NaCNO (R3m): setting the strain normal to the plane by means of the biaxial strain in the (0001) plane

A search was made for the biaxial strain in the (0001) plane at which the strain normal to the plane of NaCNO (R3m) equals 0.6 % to within 0.1 %, using r2SCAN as implemented in GPAW 26.7.0. Only the settings -1.5, -0.75, +0.75 and +1.5 % can be examined, as the runs are restricted to these values.

Starting at +0.75 %, the calculation gives -0.4 %.

It is known that a crystal that is stretched in a plane usually gets thinner across it. As the result so far was too low, the search continued with -1.5 %, yielding 0.7 %.

That result falls within the tolerance, which brought the search to an end.